The task is to find the share of As replaced by Sb at which AlTlAsP (P3m1) has a volume per atom of 25.74 Å³, within 0.10 Å³. Calculations with r2SCAN in VASP 6.6.1 provide the answer. You can run the calculation only at 0, 25, 50, 75 and 100 %.

The search begins at 100 %, which gives 27.93 Å³. The first value is too high, and the setting behind it already lies at the edge of the range. The remaining candidates all lie on one side, and 50 % comes next. It yields 26.44 Å³. Drawing a straight line through the last two results puts the target near 27 %. The run at 25 %, the nearest setting, gives 25.71 Å³. That meets the target within the tolerance. The search ends here, after three runs.